Which of 10 crystals that contain gallium has an elastic constant C12 of 102.8 GPa, within 5.0 GPa? We calculated the elastic constant C12 with MACE-MPA-0+D3(BJ) in MACE 0.3.16, one candidate at a time.

For each candidate, the formation energy is already available from earlier calculations and is given in the table below.

```
candidate          formation energy (eV/atom)
GaInO3 (R-3)                          −1.9217
AlGaCu2O4 (R-3m)                      −1.8490
ScGaO3 (P3m1)                         −2.8096
GaBSbP (P3m1)                          0.0039
AlGa2N3 (P3m1)                        −0.9381
Ga3BP4 (R3m)                          −0.2129
GaIn3Se3S (P3m1)                      −0.5347
Li4GaIn3Se8 (R3m)                     −0.8273
Lu2GaBiO6 (P-6m2)                     −2.7046
AlGaIn3N5 (R3m)                       −0.3633
```

Among crystals that contain gallium, a higher formation energy has mostly been found together with a lower elastic constant C12 in earlier results, and the selection of candidates was guided accordingly.

1. The first candidate, AlGaIn3N5, gives an elastic constant C12 of 83.6 GPa.
2. As the result falls short of the target, we turned to a crystal with a lower formation energy, namely Li4GaIn3Se8 (−0.8273 eV/atom), which yields 32.0 GPa.
3. The outcome for Li4GaIn3Se8 does not follow the rule of thumb, suggesting that the formation energy accounts for only part of the variation. To raise the result, we selected a crystal with a lower formation energy: Lu2GaBiO6, at −2.7046 eV/atom. Its calculation yields 156.4 GPa.
4. Fitting a straight line to the last two points, the target corresponds to a formation energy near −1.8957 eV/atom. GaInO3, at −1.9217 eV/atom, is the nearest candidate left and yields 146.8 GPa.
5. With the value above the target, the search moved to AlGa2N3, a crystal with a higher formation energy (−0.9381 eV/atom), which gives 101.8 GPa.

This crystal thus satisfies the target of 102.8 GPa within the tolerance and is the one sought.